At what pressure does the lattice parameter a of Ta2Nb3N5 (R-3m) come to 3.0968 Å, within 0.0020 Å? To answer this, we carried out PET-OMat-S calculations with UPET 0.3.1. The setting can take only the values 0, 5, 10 and 20 GPa, and no other values were available for the calculations.

The first run, at 0 GPa, gives 3.1457 Å. At this point the value is too high. It is known that pressure usually shortens the lattice parameters. Following this, we chose 5 GPa, which gives 3.1315 Å. Fitting a straight line to the last two points gives an estimate of about 17.2 GPa. The next run is at the nearest available setting, 20 GPa, and gives 3.0979 Å. The result falls within the tolerance, which completes the search after three runs.